Selection among crystals that contain phosphorus by effective electron mass

Here the aim was an effective electron mass of 0.269 mₑ, within 0.006 mₑ, among 9 crystals that contain phosphorus. Each candidate was calculated in turn at the r2SCAN+D3(BJ) level in the unnamed plane-wave code. For each candidate, the table below lists the band gap from earlier calculations.

```
candidate,structure,band gap (eV)
Al3PN2,Amm2,1.094
B3PN2,Amm2,0.998
BeSnP2,I-42d,1.178
Ag5PS4I2,Amm2,1.443
As3PS6,Pm,0.768
Al7As6P,R3,1.797
AlGa2P3,P3m1,1.762
CdSnP2,I-42d,0.857
ZnP2,Pna2_1,1.637
```

Among crystals that contain phosphorus, a larger band gap has mostly gone with a larger effective electron mass in earlier results. The search was guided by this relation.

We began with AlGa2P3, whose effective electron mass comes out as 0.382 mₑ.

Next, BeSnP2 was chosen for its smaller band gap of 1.178 eV, since the previous value was too high. It yields 0.326 mₑ.

With the value above the target, we turned to B3PN2, whose band gap is smaller at 0.998 eV, giving 0.267 mₑ.

With this result within the tolerance, the crystal meets the target of 0.269 mₑ, and no further candidates were examined.